## Search among crystals of space group P4/mmm for a specified volume per atom

A crystal with a volume per atom of 11.7 Å³, within 0.6 Å³, was searched for among 10 crystals of space group P4/mmm. To this end, the volume per atom was computed with SIESTA, using LDA, for one candidate at a time. The following table gives the known mean atomic mass for each candidate.

```
candidate   mean atomic mass (u)
NiCu                        61.1
CaHfAl2O6                   36.9
GaInSb2                    107.0
RhW                        143.4
Pb2TeSe                    155.2
Al2PtRh                     88.0
NiPt2Sn                    141.9
Mn2ZnAu                     93.1
Li6BrClO2                   18.9
Al4Ni2AgIr                  65.7
```

For crystals of space group P4/mmm, earlier results indicate that the volume per atom is mostly larger when the mean atomic mass is higher. This relation was applied in selecting the candidates.

The first candidate was Pb2TeSe, for which a volume per atom of 30.6 Å³ was obtained. This result is too high, so a crystal with a lower mean atomic mass was chosen next: Li6BrClO2, whose mean atomic mass is 18.9 u. It gave 11.4 Å³. Agreement within the tolerance was thereby obtained, and the search among the crystals was ended after two runs.